## Finding the share of Si replaced by Sn at which Si5GeN8 (Pm) reaches a given density

At which share of Si replaced by Sn does the density of Si5GeN8 (Pm) come to 5.014 g/cm³, to within 0.100 g/cm³? We answer this question with PET-OMat-S calculations in UPET. Calculations are available only at the following settings: 0, 20, 60, 80 and 100 %.

At 0 %, the initial run gives 3.523 g/cm³. The first run was placed at one end of the range of settings, and its result came out too low. Only settings on one side are left to try, so the search moves to 20 %, which gives 4.155 g/cm³. A linear estimate from the last two results places the target near 47 %. We therefore run at 60 %, the nearest setting available, and obtain 5.037 g/cm³. At 60 % we obtain 5.037 g/cm³, which is within the required tolerance of the target. This concludes the search after three runs.